To find the biaxial strain in the (0001) plane that brings the mean nearest-neighbour distance of GeBiSb3Te7 (P3m1) to 3.049 Å (within 0.001 Å), I ran a series of rev-vdW-DF2 calculations in VASP. My runs are limited to 0, +0.5, +1 and +1.5 %, with nothing in between.

I started at +1.5 % and got 3.060 Å. So far the value is too high. We know that stretching a crystal usually moves its atoms apart, so the next setting I tried was +0.5 %. It gave 3.049 Å. That is within the tolerance, so I stopped there.